For Ti2NbMoN4 (P4/mmm), we search for the pressure that gives a volume per atom of 10.02 Å³ within 0.02 Å³. The runs use PET-OMat-S in UPET 0.3.1. Calculations are available only at 0, 2, 4, 6 and 8 GPa.

At 0 GPa, the result is 10.17 Å³. The value so far is too high. Since pressure lowers the volume per atom, the next run uses 4 GPa. It gives 10.01 Å³. This value is close enough to 10.02 Å³. The search is complete after two runs. An interpolation between the runs places exactly 10.02 Å³ at about 3.75 GPa.